I searched 9 crystals of space group P3m1 for a minimum optical phonon frequency of 72.7 cm⁻¹, with a tolerance of 3.0 cm⁻¹, calculating one candidate at a time with r2SCAN in the unnamed plane-wave code. Here is the mean nearest-neighbour distance for each candidate, taken from earlier calculations:

| candidate | mean nearest-neighbour distance (Å) |
|---|---|
| Mg2ZnCdSe4 | 2.5406 |
| HfMoSi | 2.5262 |
| SiSn | 2.6023 |
| Cd3Te2S | 2.6899 |
| AlGaBiAs | 2.5576 |
| Ta3WC2 | 2.1650 |
| AlGa2As2N | 2.1975 |
| Al5GaSb6 | 2.6698 |
| HfWN | 2.1665 |

I chose the next candidate using a trend from earlier results: for crystals of space group P3m1, a larger mean nearest-neighbour distance mostly means a lower minimum optical phonon frequency.

The first run, on SiSn, gives 42.7 cm⁻¹.

To bring the value up, Mg2ZnCdSe4 is chosen for its smaller mean nearest-neighbour distance (2.5406 Å). Result: 32.0 cm⁻¹.

That result for Mg2ZnCdSe4 goes against the trend, so the mean nearest-neighbour distance alone doesn't decide it. I continued from this point. To bring the value up, AlGa2As2N is chosen for its smaller mean nearest-neighbour distance (2.1975 Å). Result: 59.0 cm⁻¹.

That is too low. The next candidate has a smaller mean nearest-neighbour distance. It is Ta3WC2, at 2.1650 Å, and it gives 73.0 cm⁻¹.

So this is the crystal I was looking for.